**Finding the share of Ga replaced by Al that gives Ga4AsP3 (Cm) a chosen density**

At which share of Ga replaced by Al does the density of Ga4AsP3 (Cm) equal 4.086 g/cm³, within 0.090 g/cm³? Calculations with LDA in GPAW 26.7.0 settle it. Only 0, 25, 50, 75 and 100 % can be used. Other settings are not available for runs.

First run: at 100 %, the value is 2.774 g/cm³. The first run used the setting at one end of the range. Its value was too low. Only settings on one side remain. The next run uses 75 %. It gives 3.204 g/cm³. A straight line through the last two runs reaches the target at about 24 %. The nearest available setting is 25 %. It gives 4.067 g/cm³. The target is met. The search ends here, after three runs.